**On the strain along [11-20] under uniaxial stress required for a chosen transverse strain in ZnTe (wurtzite)**

This study identifies, by calculation, the strain along [11-20] under uniaxial stress required for the transverse strain of ZnTe (wurtzite) to equal -0.42 % within 0.05 %. All runs use HSE06 as implemented in VASP. The search is restricted to the discrete settings -2, -1, +1 and +2 %.

A first run is performed at -1 % and gives 0.28 %. The result to date is too high. It is established that a crystal that is stretched in one direction usually shrinks across it, so the search continues with +2 %, for which a value of -0.53 % is obtained.

With the target bracketed by -1 % and +2 %, the next calculation is performed at +1 %, giving -0.27 %. Neither of the neighbouring settings +1 % and +2 % reproduces -0.42 % within the tolerance, although their results lie on either side of it. The closest value, -0.53 %, is that of +2 %. A linear estimate between the two places the target at about +1.6 %.